Question: which of 14 crystals that contain indium has a mean nearest-neighbour distance of 2.759 Å, within 0.040 Å? Method: r2SCAN+rVV10 in VASP 6.6.1, one candidate per run. Known values of mean atomic mass for the candidates:

\begin{tabular}{lr}
\hline
candidate & mean atomic mass (u) \\
\hline
Na2InPb (F-43m) & 92.0 \\
In4GeTe7 (P-3m1) & 118.8 \\
In2PN (P-4m2) & 68.7 \\
GaIn3P4 (P-43m) & 67.3 \\
InBiSb (P6\_3/mmc) & 148.5 \\
InAuSb2 (P3m1) & 138.8 \\
InTe (P6\_3/mmc) & 121.2 \\
GaIn3Se2S2 (P3m1) & 79.5 \\
InCuPdBi (P3m1) & 123.4 \\
NaInS2 (R-3m) & 50.5 \\
In2Sn (antifluorite) & 116.1 \\
Ga3InSb3As (P3m1) & 95.5 \\
InB5P3N3 (Amm2) & 25.3 \\
AlIn2Sb3 (P3m1) & 103.7 \\
\hline
\end{tabular}

For crystals that contain indium, the mean atomic mass and the mean nearest-neighbour distance mostly rise together. Earlier results show this. The choice of the next candidate follows it. The search starts with In4GeTe7. The result is 2.917 Å. This is too high. A crystal with a lower mean atomic mass is next: AlIn2Sb3, with 103.7 u. It gives 2.743 Å. This crystal is the match. The search took two runs.